Screening crystals of space group Cm for a prescribed band gap

Calculations with r2SCAN in VASP are used to search 11 crystals of space group Cm for one with a band gap of 0.902 eV, within 0.100 eV. Only one candidate is calculated at a time. Prior to these calculations, each crystal structure was relaxed with PBEsol. For all candidates, the mean atomic mass is known in advance. The values are as follows.

```
candidate	mean atomic mass (u)
ZrTi3S7O	39.6
CdHg2Se3	125.1
Al2GaB2N5	21.5
Mg3SnO4	32.0
Y2HfGeO7	49.2
Al2GaInN4	36.8
La2Al6AuPt	83.2
MgZn2CdS4	49.5
Sn4Se3S5	72.7
AlGaIn2As4	78.3
LaScNb2O8	41.5
```

Among crystals of space group Cm, a higher mean atomic mass has mostly been found to go with a smaller band gap. The choice of candidates is guided accordingly.

1. A first calculation is made for Mg3SnO4, giving 2.374 eV.
2. This is too high, so a crystal with a higher mean atomic mass is taken next: MgZn2CdS4, whose mean atomic mass is 49.5 u. It gives 2.596 eV.
3. The outcome for MgZn2CdS4 moves away from the target, so the mean atomic mass is seen to be an imperfect guide. The search is continued with the remaining candidates. Since the result exceeds the target, the next candidate should have a higher mean atomic mass. La2Al6AuPt is chosen (83.2 u), and 0.000 eV is obtained.
4. If the last two results are joined by a straight line, the target corresponds to a mean atomic mass of roughly 71.5 u. Among those not yet calculated, Sn4Se3S5 (72.7 u) is nearest, and the result is 0.864 eV.

Since the target of 0.902 eV is met within the tolerance, this crystal is taken as the answer.